Goal: find the pressure at which ZrO2 (P4_2/nmc) has a maximum zone-centre phonon frequency without LO shift of 648.48 cm⁻¹, within 1.00 cm⁻¹. We use PBEsol calculations in VASP. Values are available at 0, 1.5, 3 and 6 GPa. Other settings have no entries.

The search begins at 0 GPa, with a result of 641.43 cm⁻¹. At the end setting of the first run, the value was too low. So the search can only move one way. 1.5 GPa comes next, with a result of 648.50 cm⁻¹. This is close enough to 648.48 cm⁻¹. The search is complete.